**Choice of biaxial strain in the (010) plane for a target strain normal to the plane of TiWO4 (Cmmm)**

Runs with revPBE in SIESTA determine at which biaxial strain in the (010) plane the strain normal to the plane of TiWO4 (Cmmm) comes to -0.8 %, within 0.1 %. The available settings are limited to -2, -1, +1 and +2 %.

At -2 %, the first run yields 0.8 %. As the value is too high and a crystal that is stretched in a plane usually gets thinner across it, the next run uses +1 %. The result is -0.4 %. Fitting a straight line to the last two runs puts the target near +2.0 %. At +2 %, the nearest available setting, the result is -0.8 %. The result is within tolerance, which ends the search after three runs.